Among 11 crystals that contain phosphorus, one with a transverse speed of sound of 7.547 km/s is sought, within 0.100 km/s. The candidates are calculated one by one with MACE-MPA-0 in MACE 0.3.16. The following values of the mean nearest-neighbour distance were calculated earlier. There is one per candidate.

| candidate | structure | mean nearest-neighbour distance (Å) |
|---|---|---|
| Ga2In3P5 | Imm2 | 2.46 |
| Ga6Sb2P3N | P3m1 | 2.34 |
| HgSiPN | P3m1 | 2.01 |
| EuZn2AsP | P3m1 | 2.61 |
| AlGaBP3 | P3m1 | 2.18 |
| Ta5NbAs2P4 | Cm | 2.53 |
| AlIn3SbAs2P | Pm | 2.56 |
| ScPO4 | Cmmm | 1.77 |
| B6AsP2N3 | P31m | 1.71 |
| Ni2GeP | P-6m2 | 2.38 |
| B6PN5 | Cm | 1.61 |

Candidates are chosen with one trend in mind. In earlier results for crystals that contain phosphorus, those with a larger mean nearest-neighbour distance mostly show a lower transverse speed of sound.

1. The first crystal tried is Ta5NbAs2P4, with a transverse speed of sound of 3.380 km/s.
2. The value is too low. The next crystal, B6AsP2N3, has a smaller mean nearest-neighbour distance of 1.71 Å. The result is 5.040 km/s.
3. The value falls short of the target. The search moves to a smaller mean nearest-neighbour distance. B6PN5 has 1.61 Å and gives 7.485 km/s.

This crystal reaches 7.547 km/s within the tolerance. The search stops here.